In this protocol the strain along [1-100] under uniaxial stress is varied until the mean nearest-neighbour distance of CoNiCu (P3m1), calculated with PBE in VASP, matches 2.457 Å within 0.001 Å. Runs are available at -3, -2, -1 and 0 % and at no other setting.

The first run, at 0 %, gives 2.473 Å. As the current result is too high and stretching a crystal usually moves its atoms apart, the search continues on the side this indicates, with -1 %. That run gives 2.467 Å. A straight line through the last two runs reaches the target at about -2.7 %. The nearest available setting is -3 %, and there the calculation gives 2.457 Å. This lies within the tolerance around the target of 2.457 Å, so the search ends here after three runs.